Selection by density from crystals with the antifluorite structure

The search covers 10 crystals with the antifluorite structure. Density is calculated successively with PBE in VASP until a value within 0.30 g/cm³ of 3.26 g/cm³ is found. Each candidate is listed with its known mean atomic mass.

| candidate | mean atomic mass (u) |
|---|---|
| Li2Te | 47 |
| Zn2Pt | 109 |
| Zn2Au | 109 |
| Ag2Ru | 106 |
| Rb2Se | 83 |
| Hg2Sn | 173 |
| Na2Te | 58 |
| Cu2S | 53 |
| Be2Ge | 30 |
| Ir2Sb | 169 |

The choice of the next candidate follows a trend seen in earlier results for crystals with the antifluorite structure: a higher mean atomic mass mostly comes with a higher density.

For Na2Te, the first candidate, the calculation gives 2.94 g/cm³.

The value is too low. Rb2Se, whose mean atomic mass is higher at 83 u, is calculated next and gives 3.10 g/cm³.

The crystal sought has been found, after two runs.